The task is to find the pressure at which BP (zinc blende) has a band gap of 1.27 eV, to within 0.01 eV. Calculations with r2SCAN, performed in the unnamed plane-wave code, provide the answer. Runs are available at -2, -1, 0, 1.8, 3, 4.2, 7, 9, 15, 18, 30, 45, 50, 60, 75 and 100 GPa and at no other settings.

The run at 0 GPa serves as a starting point and gives 1.41 eV. This lies above the target. A second run at 15 GPa is needed to establish the direction, and it gives 1.29 eV. According to a straight line through the last two points, the target lies at roughly 17.5 GPa. At 18 GPa, the nearest available setting, the value is 1.27 eV. Since this is within the tolerance, the search is complete.